The aim is to find the pressure that brings the density of InAuTeSe (P3m1) to 7.297 g/cm³, within 0.040 g/cm³. Each run is a SevenNet-l3i5 calculation in SevenNet. For reference, the available settings are 0, 2, 4 and 6 GPa, and no others.

The first run, at 0 GPa, gives 6.768 g/cm³. The value so far is too low. Since pressure raises the density, the next run moves to 2 GPa, which gives 7.058 g/cm³. A linear estimate from the last two runs puts the target near 3.6 GPa. The closest setting that can be used is 4 GPa, and it gives 7.314 g/cm³. The value of 7.314 g/cm³ at 4 GPa is close enough to 7.297 g/cm³, so the search ends here after three runs.

Each run mentioned above is listed here, from first to last.

<table>
<tr><th>pressure (GPa)</th><th>density (g/cm³)</th></tr>
<tr><td>0</td><td>6.768</td></tr>
<tr><td>2</td><td>7.058</td></tr>
<tr><td>4</td><td>7.314</td></tr>
</table>